Using LDA in Quantum ESPRESSO, runs at several settings of pressure are made until the lattice parameter a of MoC (WC type) lies within 0.002 Å of 2.848 Å. At settings other than 0, 3, 6, 9 and 12 GPa, no runs are possible.

To begin, 0 GPa is tried, giving 2.878 Å.

The value so far is too high. Since pressure usually shortens the lattice parameters, the next setting is 6 GPa, which gives 2.862 Å.

By a linear estimate from the last two runs, the target lies near 11.3 GPa. The closest setting available, 12 GPa, gives 2.848 Å.

This is within the tolerance, so the search ends here.